For TaNbP2 (Imm2), which strain along [100] under uniaxial stress gives a transverse strain of -0.312 %? Within 0.030 % is close enough. Calculations with MACE-MPA-0 in MACE will tell. Runs are only possible at -1, -0.5, +0.5 and +1 %.

The first run is at -0.5 %. It gives 0.160 %. The current value is too high. It is known that a crystal that is stretched in one direction usually shrinks across it. This points towards +1 %, which gives -0.304 %. The result falls within the tolerance. No further runs are needed.